## Screening of crystals that contain manganese for a chosen volume per atom

Which of 14 crystals that contain manganese comes to a volume per atom of 9.5 Å³, within 0.5 Å³? Calculations with PBE in VASP 6.6.1, made one candidate at a time, answer this.

The following table gives the known mean atomic mass for every candidate.

```
candidate	structure	mean atomic mass (u)
K4Mn2Pt7	C2/m	126
CsHoMnSe3	Cmcm	98
La2TbMn3Ge7	Amm2	85
Sc2MnFeO6	R3	30
MnFe2Co2	C2/m	57
Mn6Zn2CN	P4/mmm	49
HfTa2Mn2Ga6	Pmmn	97
NbMnAs5	Pnma	75
LiMnO2	R-3m	23
TaMnP	Pnma	89
MnFe3Ni2B6	Amm2	34
Mn3Pd5Sn2	R-3m	93
MnCo4SiB2	I4/mcm	43
La2MnZn4Pb	Cmcm	100
```

For crystals that contain manganese, earlier results indicate that the volume per atom is mostly larger where the mean atomic mass is higher. I chose the candidates accordingly.

1. I began with MnFe3Ni2B6, which gave 8.1 Å³.
2. This is too low, so I turned to a crystal with a higher mean atomic mass: MnCo4SiB2, whose mean atomic mass is 43 u. It gave 9.7 Å³.

The calculation for MnCo4SiB2 gave 9.7 Å³, which meets the target of 9.5 Å³.